This search goes through 10 crystals of space group C2/m to find a density of states near the Fermi level of 0.53 states/eV per atom within 0.02 states/eV per atom. The calculations use PBE in CP2K, one candidate at a time. The geometries used here come from an earlier relaxation with r2SCAN. The table gives the known mean atomic mass for every candidate.

| candidate | mean atomic mass (u) |
|---|---|
| Hf2TaNbC4 | 85 |
| W2Mo3 | 131 |
| TaNbRe2 | 162 |
| PtRu2 | 132 |
| NbRe2Mo | 140 |
| HfNbRe2 | 161 |
| Zr3HfN4 | 64 |
| Zr5C2N3 | 52 |
| Zr2NbWC4 | 63 |
| WMo3N4 | 66 |

Earlier results for crystals of space group C2/m show that those with a higher mean atomic mass mostly have a higher density of states near the Fermi level. This guides the choice among the candidates. For WMo3N4, the first candidate, the density of states near the Fermi level is 0.43 states/eV per atom. The value lies below the target. The next choice is Hf2TaNbC4, with a higher mean atomic mass of 85 u. It gives 0.30 states/eV per atom. Against expectation, the result for Hf2TaNbC4 is further from the target. The mean atomic mass gives only a rough guide. Since the value is too low, W2Mo3 is taken next for its higher mean atomic mass of 131 u. The result is 0.54 states/eV per atom. This crystal meets the target within the tolerance. The search is complete.